## Effect of pressure on the density of Cd3Br4F2 (I4/mmm)

Target: a density of 4.092 g/cm³ for Cd3Br4F2 (I4/mmm), within 0.030 g/cm³. Setting varied: pressure. Method: PBE in GPAW 26.7.0. The data set covers 0, 1.5, 3 and 4.5 GPa and no other settings.

Run 1 is at 1.5 GPa. The result is 4.312 g/cm³.

The last value was too high. It is known that pressure raises the density. The next run therefore uses 0 GPa, and the result is 4.098 g/cm³. This is close enough to 4.092 g/cm³. The search is complete.